Calculations with CHGNet 0.3.0 in the chgnet package tell us at which pressure the density of Sr2TiO4 (I4/mmm) equals 5.105 g/cm³ within 0.010 g/cm³. The available runs use 0, 2, 4, 6 and 8 GPa, and nothing lies in between.

The search begins at 0 GPa, which gives 4.873 g/cm³. So far the value is too low. We know that pressure raises the density. This points to 4 GPa as the next setting, and it yields 5.032 g/cm³.

The last two runs, joined by a straight line, point to about 5.8 GPa. At 6 GPa, the nearest available setting, we find 5.099 g/cm³. That is close enough to the target of 5.105 g/cm³, and the search ends here.